### Screening crystals with the cubic perovskite structure that contain fluorine by density

The aim is to find which of 11 crystals with the cubic perovskite structure that contain fluorine has a density of 4.143 g/cm³ to within 0.100 g/cm³. Candidates are taken one at a time and calculated with PET-OMAD-S in UPET 0.3.1. The mean atomic mass is known beforehand for all candidates and is given in the following table.

| candidate | mean atomic mass (u) |
|---|---|
| KCaF3 | 27 |
| CsCdF3 | 60 |
| RbZnF3 | 42 |
| KMgF3 | 24 |
| KZnF3 | 32 |
| RbCdF3 | 51 |
| CsHgF3 | 78 |
| LiZnF3 | 26 |
| RbMgF3 | 33 |
| NaZnF3 | 29 |
| NaMgF3 | 21 |

Earlier results suggest a useful rule for crystals with the cubic perovskite structure that contain fluorine: those with a higher mean atomic mass mostly have a higher density. The search followed this rule.

We start with RbZnF3, which gives 4.979 g/cm³. Too high, so we move to a lower mean atomic mass. The candidate NaZnF3 has 29 u and gives 3.791 g/cm³. A straight-line estimate through the latest two results gives a mean atomic mass of about 33 u. Of the candidates not yet calculated, RbMgF3 lies nearest, at 33 u, and yields 4.135 g/cm³. Since this crystal meets the target, we stop here.